A search was made among 13 crystals of three elements for a minimum direct gap of 4.19 eV, within 0.10 eV, with each candidate calculated in turn using G0W0@PBEsol in VASP. The atomic positions and cell shapes were taken from an earlier relaxation with PBEsol. The mean atomic mass of each candidate was already known and is listed in the following table.

| candidate | structure | mean atomic mass (u) |
|---|---|---|
| MgZn2O3 | R3 | 34 |
| KNbO3 | cubic perovskite | 36 |
| YGaN2 | P3m1 | 47 |
| Zn2TeSe | P3m1 | 84 |
| GaAlN2 | P4/mmm | 31 |
| GaIn3P4 | P-43m | 67 |
| Mg3ZnO4 | P3m1 | 25 |
| ZrPtGe | half-Heusler | 120 |
| LaClO | P4/nmm | 63 |
| K3IO | Pm-3m | 52 |
| Tl3AsSe3 | R3m | 132 |
| MgZnO2 | P3m1 | 30 |
| BaTiO3 | R3m | 47 |

In earlier results for crystals of three elements, crystals whose mean atomic mass was higher mostly had a smaller minimum direct gap. Candidates were chosen with this in mind.

The search began with Zn2TeSe, which gave a minimum direct gap of 1.29 eV.

The value lay below the target, so the search moved to a lower mean atomic mass. For MgZnO2, with 30 u, the calculation gave 3.59 eV.

As the value fell short of the target, the next candidate was Mg3ZnO4, whose mean atomic mass was lower at 25 u. The result was 4.15 eV.

The crystal was therefore the one sought, and the search concluded.